The target is a minimum direct gap of 2.925 eV for Ga2O3 (R-3c), within 0.003 eV. The setting to vary is strain along [1-100] under uniaxial stress. Each run uses PBEsol+D3 in GPAW. The geometries were not relaxed in this step. They had been relaxed with PBEsol before. The settings at which a calculation may be performed are restricted to -1.5, -0.75, 0, +0.75 and +1.5 %.

The search begins at -1.5 %. There the value is 2.936 eV.

The first run used a setting at one end of the range. Its result was too high. Only settings on one side remain. The next run uses 0 %. It gives 2.926 eV. The target is met within the tolerance. That ends the search after two runs.